This search covers 11 crystals of space group Im-3. The goal is a lattice parameter a of 9.717 Å within 0.080 Å, and candidates are calculated one after another using PBE in VASP. The table below gives the known mean atomic mass of each candidate.

| candidate | mean atomic mass (u) |
|---|---|
| BaCu3Ru4O12 | 46.21 |
| LaFe4As12 | 74.20 |
| YMn4As12 | 71.04 |
| LaFe4P12 | 43.18 |
| LaFe4Sb12 | 107.26 |
| PrFe4P12 | 43.29 |
| LaMn4Bi12 | 168.61 |
| Tb12Mn6Pb | 128.63 |
| PrNi4Bi12 | 169.61 |
| BaFe4Sb12 | 107.17 |
| PrFe4Sb12 | 107.38 |

Earlier results for crystals of space group Im-3 show that those with a higher mean atomic mass mostly have a larger lattice parameter a. We use this to guide the choice of the next candidate. The first candidate is BaCu3Ru4O12, and its lattice parameter a comes out at 7.545 Å. Too low. We move to a crystal with a higher mean atomic mass, namely PrNi4Bi12 (169.61 u), which gives 9.738 Å. That meets the requirement, and this crystal is the one the search was after. The search took two runs.